# Target band gap for NaCl (rock salt): search over share of Cl replaced by I

At which share of Cl replaced by I does the band gap of NaCl (rock salt) come to 4.0 eV, within 0.1 eV? Calculations with PBEsol in VASP 6.6.1 are used to answer this. Calculations are available only at the following settings: 0, 25, 50, 75 and 100 %.

A first calculation at 0 % gives 5.0 eV. The first run used the extreme setting at one end of the available range, and its value was already too high. Only settings on one side of it could therefore bring the value down, and the next run used 50 %, which gave 4.0 eV. The result agrees with the target of 4.0 eV within the tolerance, so no further runs were made.